**Searching crystals of three elements for a given elastic constant C12**

Among 14 crystals of three elements, the search looks for one with an elastic constant C12 of 21.2 GPa (within 4.0 GPa). Each candidate is calculated separately with PET-MAD-S 1.6+D3(BJ) in UPET 0.3.1.

For each candidate, the mean nearest-neighbour distance is already known from previous calculations. These values are listed below.

```
candidate,mean nearest-neighbour distance (Å)
YSc4N5 (I4/m),2.21
ZnSnSe2 (R3m),2.54
PTeI (P3m1),2.79
Mo4Te3Se5 (P3m1),2.58
CsKF2 (P4/mmm),2.85
V3Al3N8 (R-3m),1.86
GePbC2 (P-4m2),2.08
In8As5P3 (R3m),2.58
Ga5Sb2P3 (R3m),2.42
Zn3BeS4 (P3m1),2.23
Ga4Se3S (P-6m2),2.42
Pt3SnS8 (P-3m1),2.40
ScInN2 (R-3m),2.26
MgGeN2 (P3m1),1.87
```

Within crystals of three elements, previous results show an opposite trend between the two properties: as the mean nearest-neighbour distance increases, the elastic constant C12 mostly decreases. The next candidate is chosen with this in mind.

For the first candidate, V3Al3N8, the calculation gives 125.1 GPa.

To bring the result down, the search picks a crystal with a larger mean nearest-neighbour distance: PTeI (2.79 Å). It gives 20.9 GPa.

The target is met by PTeI, with a result of 20.9 GPa. This took two runs.